Which share of S replaced by Se gives MgSnPb4S6 (P2/m) a lattice parameter a of 7.05 Å within 0.01 Å? Calculations with PET-OMAD-S in UPET answer this. Calculations are available only at 0, 33.3, 66.7 and 100 %.

The first run, at 100 %, gives 7.31 Å. Too high a value from the first run, made at the outermost setting, leaves one side to search. Running 66.7 % next yields 7.21 Å. A linear estimate from the last two points gives about 13 %. The closest setting available, 0 %, gives 7.05 Å. This meets the target within the tolerance, which ends the search.